To find which of 11 films with (11-20) faces that contain selenium has an ionisation energy of 5.91 eV within 0.07 eV, candidates are calculated singly with r2SCAN in VASP. The crystal structures were relaxed beforehand with PBE.

For each candidate, the band gap is known from earlier calculations:

<table>
<tr><th>candidate</th><th>crystal structure</th><th>film</th><th>band gap (eV)</th></tr>
<tr><td>HgCdSe2(11-20)</td><td>P3m1</td><td>8.8 Å</td><td>1.3</td></tr>
<tr><td>Sn2Pb3SeS4(11-20)</td><td>R3m</td><td>8.5 Å</td><td>1.3</td></tr>
<tr><td>Cd3SeS2(11-20)</td><td>P3m1</td><td>8.5 Å</td><td>1.9</td></tr>
<tr><td>Ge2SnTeSe2(11-20)</td><td>P3m1</td><td>6.2 Å</td><td>0.8</td></tr>
<tr><td>Ca2Zn2SeS3(11-20)</td><td>P3m1</td><td>8.3 Å</td><td>2.9</td></tr>
<tr><td>LiCrSeS(11-20)</td><td>R3m</td><td>7.2 Å</td><td>0.4</td></tr>
<tr><td>Cd2TeSe(11-20)</td><td>P3m1</td><td>9.1 Å</td><td>1.8</td></tr>
<tr><td>MgZnSeS(11-20)</td><td>P3m1</td><td>8.1 Å</td><td>3.1</td></tr>
<tr><td>SnPb4Se5(11-20)</td><td>R-3m</td><td>8.7 Å</td><td>1.2</td></tr>
<tr><td>SnPb2SeS2(11-20)</td><td>P3m1</td><td>6.4 Å</td><td>0.6</td></tr>
<tr><td>Be3Se2S(11-20)</td><td>–</td><td>11 Å, S at the surface</td><td>3.6</td></tr>
</table>

Earlier data on films with (11-20) faces that contain selenium show that the ionisation energy is mostly higher where the band gap is larger. This holds for films with (11-20) faces that contain selenium and directs the search. The search starts with Be3Se2S(11-20), which gives 6.30 eV. This is too high, so a crystal with a smaller band gap is next: MgZnSeS(11-20), at 3.1 eV. It gives 6.40 eV. Contrary to the rule, MgZnSeS(11-20) leads away from the target. The band gap alone does not decide the outcome, and the search continues. With the value too high, the next candidate is Cd3SeS2(11-20), with a smaller band gap (1.9 eV). It yields 6.18 eV. By a straight line through the two latest results, the target lies near a band gap of 0.4 eV. The nearest remaining candidate is LiCrSeS(11-20), with 0.4 eV, which gives 5.07 eV. The target lies above this value, so Cd2TeSe(11-20), at a larger band gap of 1.8 eV, is calculated next: 5.87 eV. Cd2TeSe(11-20) meets the target with 5.87 eV, after five runs.